## Band gap of crystals of space group Immm that contain oxygen: search for a target value

This search looked among 13 crystals of space group Immm that contain oxygen for one with a band gap of 1.926 eV, within 0.100 eV, calculating one candidate after another with PBE in GPAW. Earlier calculations had already given the formation energy of every candidate. These values are listed below.

| candidate | formation energy (eV/atom) |
|---|---|
| ZrHf2O6 | -3.386 |
| SnSiO4 | -1.956 |
| Na2NiO2 | -1.175 |
| HfSi2SnO8 | -2.382 |
| Hf2SnO6 | -2.701 |
| Mg4CoO5 | -2.249 |
| SiSn3O8 | -1.784 |
| SiGe2SnO8 | -1.777 |
| Hf3SnO8 | -2.976 |
| ZrHf2Si4SnO16 | -2.595 |
| CrWO4 | -2.029 |
| Na2CuO2 | -1.028 |
| Zn4CoO5 | -1.107 |

For crystals of space group Immm that contain oxygen, a higher formation energy had mostly gone with a smaller band gap in earlier results, and this was used to decide which candidate to try. For Na2CuO2, the first candidate, the band gap came out as 0.000 eV. This was too low, so a crystal with a lower formation energy came next: Mg4CoO5, whose formation energy was -2.249 eV/atom. It gave 0.000 eV. Too low, so the search moved to a lower formation energy, choosing ZrHf2O6 at -3.386 eV/atom. It gave 3.501 eV. A straight line through the last two results put the target at a formation energy of about -2.874 eV/atom. Of the candidates left, Hf3SnO8 came nearest, at -2.976 eV/atom, and gave 2.589 eV. A linear estimate from the last two results pointed to a formation energy of about -2.678 eV/atom. The nearest remaining candidate was Hf2SnO6 (-2.701 eV/atom), which gave 1.957 eV. This crystal met the target within the tolerance, so the search ended here.